The task is to find, among 13 crystals of space group R3m, one with a density of 3.678 g/cm³, give or take 0.100 g/cm³. Candidates are calculated one by one with PBE in the unnamed code.

The candidates and their known values of mean atomic mass are these:

| candidate | mean atomic mass (u) |
|---|---|
| ScInCdO4 | 48.03 |
| Si6SnC7 | 26.52 |
| YSc2InN4 | 43.71 |
| Mg4TeSe3 | 57.72 |
| Si2SnC | 46.72 |
| ZrHf2SnO8 | 57.91 |
| AlGa2In2As5 | 77.07 |
| Al2Ga3BiAs4 | 77.18 |
| Sn4Se3S5 | 72.67 |
| CdSnTe3 | 122.78 |
| Si3Ge3Sn2C2 | 56.36 |
| Si6GeSnC6 | 30.85 |
| NbSi6C7 | 24.68 |

Among crystals of space group R3m, a higher mean atomic mass has usually gone hand in hand with a higher density. That pattern steers the search.

The search opens with Si2SnC, and the result is 4.221 g/cm³. That is too high, so the next candidate should have a lower mean atomic mass: Si6GeSnC6, with 30.85 u. It gives 4.114 g/cm³. Too high, so we turn to a lower mean atomic mass, choosing NbSi6C7 (24.68 u), which gives 3.712 g/cm³. This is the crystal being sought, so the search ends here.